Finding the pressure that gives ZnHgTeS (P3m1) a target volume per atom

We want to find the pressure at which ZnHgTeS (P3m1) has a volume per atom of 24.35 Å³, to within 0.09 Å³, using Stillinger-Weber in LAMMPS 22 Jul 2025. Only the settings 0, 1.5, 3, 4.5 and 6 GPa are available for runs, so the search is limited to these.

The first run, at 1.5 GPa, gives 25.52 Å³. Our current value is too high. Physics points the way here: pressure lowers the volume per atom. Following that, we moved to 3 GPa and obtained 25.07 Å³.

The linear estimate from the last two runs is about 5.4 GPa. The closest setting we can use is 6 GPa, which yields 24.29 Å³. That is close enough to the target of 24.35 Å³, and no further runs are needed.